At which pressure does LiGaTe2 (I-42d) attain a lattice parameter c of 11.5882 Å (tolerance 0.0070 Å)? This is addressed with LDA calculations performed in GPAW 26.7.0. Calculations are available only at the following settings: 0, 0.5, 1 and 2 GPa.

The search starts at 2 GPa, giving 11.5295 Å. The current value is too low. Since pressure usually shortens the lattice parameters, the next run uses 1 GPa and gives 11.5896 Å. As this is within tolerance of the target value, no further runs are needed. An interpolated value of about 1.023 GPa corresponds to exactly 11.5882 Å.